Ti4AlSiC2 (Pm): setting the density by pressure

Our goal here: a density of 4.428 g/cm³ for Ti4AlSiC2 (Pm), within 0.020 g/cm³, by choosing the right pressure. All runs are done with PBEsol in VASP 6.6.1. You can pick from 0, 5, 10, 15 and 20 GPa, and no other settings are possible for the runs.

At 0 GPa, our first calculation gives 4.291 g/cm³. The result so far is too low. Since pressure raises the density, the next run uses 10 GPa, which gives 4.543 g/cm³. Fitting a straight line to the last two points gives about 5.4 GPa. The closest setting we can use is 5 GPa, with a result of 4.422 g/cm³. This is within the tolerance of the target, so the search stops here.